The task was to find a crystal with a mean nearest-neighbour distance of 2.724 Å, within 0.030 Å, among 13 crystals of space group R-3m. Calculations used SCAN in VASP, one crystal after another.

The table below lists the known mean atomic mass of each candidate.

| candidate | mean atomic mass (u) |
|---|---|
| ZrHfO4 | 55.6 |
| Sc2GeSe | 60.4 |
| MgZrN2 | 35.9 |
| NaScF4 | 24.0 |
| GaCuO2 | 41.3 |
| CeIr3 | 179.2 |
| Zr5Al2C3 | 54.6 |
| Sc2GeS | 48.7 |
| NaTaN2 | 58.0 |
| AlSb | 74.4 |
| Hf3Ti4N7 | 58.9 |
| ScAuSe2 | 100.0 |
| Sc2GeTe | 72.5 |

The choice followed earlier results for crystals of space group R-3m. In these, the mean nearest-neighbour distance was mostly larger where the mean atomic mass was higher.

A first calculation on GaCuO2 gave a mean nearest-neighbour distance of 1.886 Å.

The result was below the target. We chose ScAuSe2, whose mean atomic mass was higher at 100.0 u. It gave 2.457 Å.

Too low. The next candidate needed a higher mean atomic mass. CeIr3 had 179.2 u and gave 2.709 Å.

This was the crystal we were looking for. The search stopped.